# The pressure that brings Co4Si3Ge (P2_1) to a chosen lattice parameter b

Which pressure puts the lattice parameter b of Co4Si3Ge (P2_1) at 4.4488 Å, allowing 0.0030 Å either way? Runs with PBE in the unnamed plane-wave code provide the answer. Runs were possible at a fixed set of values, namely 0, 2.5, 5, 7.5 and 10 GPa.

We start at 0 GPa. The result is 4.4824 Å. The result is too high. Basic physics says that pressure usually shortens the lattice parameters. This makes 2.5 GPa the sensible next setting. It returns 4.4646 Å. A linear estimate from the last two runs puts the target near 4.7 GPa. We run at 5 GPa, the nearest setting. The result is 4.4479 Å. The value falls within the tolerance. With three runs, the search is complete.